At which pressure does the mean nearest-neighbour distance of CoW5 (Cmmm) reach 2.673 Å, within 0.001 Å? EAM calculations in LAMMPS answer this. The set of possible settings consists of 0, 2.5, 5 and 7.5 GPa and nothing in between.

The search begins at 0 GPa, which gives 2.680 Å. We know that pressure usually brings the atoms closer together. With the current value too high, this points to 2.5 GPa, which yields 2.673 Å. We accept this result, since it falls within the tolerance around the target 2.673 Å. The search ends after two runs.